We search 10 crystals of space group I-4m2 that contain germanium for one with a minimum optical phonon frequency of 61.59 cm⁻¹, within 2.00 cm⁻¹. One candidate at a time is calculated with PET-OMat-S in UPET.

The following table gives the bulk modulus of the candidates, taken from earlier calculations.

```
candidate   bulk modulus (GPa)
Si4GeC5                 198.16
Si2Ge3Sn                 59.74
LaCoCuGe2                97.57
LaCoNiGe2               103.12
SiGe9                    58.18
Si4Ge2SnC3              113.82
LaMnCrGe2                76.58
LaCoAuGe2                97.84
SrZnCuGe2                61.17
LaCoAgGe2                90.01
```

Among crystals of space group I-4m2 that contain germanium, a higher bulk modulus mostly goes with a higher minimum optical phonon frequency, as earlier results show. We use this to choose among the candidates. The first calculation is for Si4GeC5 and gives 179.18 cm⁻¹. To lower the result, we choose a lower bulk modulus. The candidate LaMnCrGe2 (76.58 GPa) gives 118.01 cm⁻¹. The result is above the target. The next choice is a crystal with a lower bulk modulus: SiGe9, at 58.18 GPa. It gives 62.39 cm⁻¹. This crystal meets the target of 61.59 cm⁻¹ within the tolerance. The search ends here, after three runs.